At which share of Zn replaced by Mg does the mean nearest-neighbour distance of ZnS (wurtzite) come to 2.39 Å, within 0.01 Å? We answered this with PBEsol calculations in VASP. Only 0, 16.7, 50, 83.3 and 100 % are available as settings for the runs.

The run at 100 % gives 2.44 Å. The result of the first run was too high. That run used a setting at the end of the range, so only one side was left to search. With 50 %, the value was 2.35 Å. From a straight line through the last two results, the target lies at about 72 %. At 83.3 %, the closest setting, the value is 2.39 Å. The result is close enough to 2.39 Å, so no further runs were needed.

The table summarizes the runs described above in chronological order.

```
share replaced (%),mean nearest-neighbour distance (Å)
100,2.44
50,2.35
83.3,2.39
```